# Choice of pressure for a target band gap of C11F7 (C2/m)

The band gap of C11F7 (C2/m) should reach 2.048 eV, within 0.008 eV. The pressure needed for this is found by rVV10 calculations in the unnamed code. Calculations are available only at 0, 2, 4 and 8 GPa.

We start at 0 GPa and obtain 2.117 eV. With the value of the first run too high at the extreme setting, the search can proceed in one direction only. It continues with 2 GPa, giving 2.049 eV. The result is within tolerance, which ends the search after two runs.